The question here is which of 14 crystals of space group Im-3m has a density of 9.12 g/cm³, within 0.20 g/cm³. The density is calculated for one candidate at a time with PBE in VASP.

The table below gives the mean atomic mass of each candidate, which is available before the search begins.

```
candidate  mean atomic mass (u)
Pr4O                        116
HfSi4                        58
Sn3H                         89
Al4NiPd3                     61
Zr4Ag                        95
BiO4                         55
PbB4                         50
Fe5Co3                       57
CdTe3                       124
As4S                         66
NbC4                         28
Sc4Mo                        55
Na3TlCl4                     52
AgRh4                       104
```

Earlier results for crystals of space group Im-3m indicate that a higher mean atomic mass mostly goes with a higher density, and the workflow uses this to choose among the candidates.

1. The first calculation, for NbC4, yields 3.93 g/cm³.
2. This is too low, so the next candidate should have a higher mean atomic mass. The choice is AgRh4, whose mean atomic mass is 104 u, and it gives 9.15 g/cm³.

The result matches the target of 9.12 g/cm³ within the tolerance, so the search stops with this crystal.